Setting the biaxial strain in the (100) plane to reach a chosen Fermi velocity in YSi (Cmcm)

We want to find the biaxial strain in the (100) plane at which the Fermi velocity of YSi (Cmcm) reaches 4.345 ×10⁵ m/s, within 0.020 ×10⁵ m/s. We answer this with calculations using LDA in FLEUR. The relaxation of the structures was done beforehand, with PBE. Only the following settings are possible for the runs: -2.4, -1.2, 0, +1.2 and +2.4 %.

We begin with a run at 0 %. It gives 4.241 ×10⁵ m/s. This is too low. One run does not show which way to go. So we make a second run at -1.2 %. It gives 4.333 ×10⁵ m/s. This result is within the tolerance. The search took two runs in total.